Which biaxial strain in the (0001) plane gives Si13Ge (R3m) the in-plane stress we want

So for Si13Ge (R3m), we're looking for the biaxial strain in the (0001) plane where the in-plane stress comes out at 3.62 GPa, within 0.40 GPa. The runs are PET-OMAD-S, done in UPET 0.3.1. The choices are -2, -1, +1 and +2 %. Those are the only settings we can run.

Start with -2 %. It comes out at -4.02 GPa. Our value is too low. Because more stretching needs more tensile stress, the next step is +1 %. It gives 1.84 GPa.

The straight line through the last two results reaches the target near +1.9 %. So next is +2 %, the closest we have. That gives 3.56 GPa. That is within the tolerance. We stop here.